Goal: find the biaxial strain in the (0001) plane that gives ZnO (wurtzite) a density of 5.44 g/cm³, to within 0.01 g/cm³. Each run is a MACE-MPA-0 calculation in MACE. We can only run the calculations at 0, +1.5, +3 and +4.5 %.

The first run, at +4.5 %, gives 5.21 g/cm³. The value so far is too low. Since stretching a crystal usually lowers its density, the next setting is +1.5 %. It gives 5.36 g/cm³. From the last two runs, a straight line hits the target at roughly −0.1 %. At 0 %, the closest setting, the result is 5.44 g/cm³. The result meets the tolerance. We stop here.

Below is the full list of runs, in the order they were made.

```
strain (%)  density (g/cm³)
4.5                    5.21
1.5                    5.36
0                      5.44
```